I want the band gap of Si2SnC3 (I-4m2) to come to 1.32 eV, within 0.02 eV, and I search for the biaxial strain in the (001) plane that achieves this with PBE+D3(BJ) calculations in GPAW 26.7.0. For the structures themselves I relied on a prior relaxation with PBEsol. Runs are available at -2.4, -1.2, 0, +1.2 and +2.4 % and at no other setting.

My first run, at 0 %, gives 1.13 eV.

The result falls short of the target, and a single run gives no direction. I therefore try +1.2 %, which yields 1.25 eV.

I fit a straight line to the last two runs and read off about +1.9 %. The run at +2.4 %, the nearest available setting, gives 1.37 eV.

The target of 1.32 eV falls between the results of the neighbouring settings +1.2 % and +2.4 %, and neither lies within the tolerance. So I end without a match and note +2.4 % as the closest, with 1.37 eV. Drawing a straight line between the two results, I estimate about +1.9 %.

For reference, I collect every run from the steps above in the following table, in the order in which they were made.

| strain (%) | band gap (eV) |
|---|---|
| 0 | 1.13 |
| 1.2 | 1.25 |
| 2.4 | 1.37 |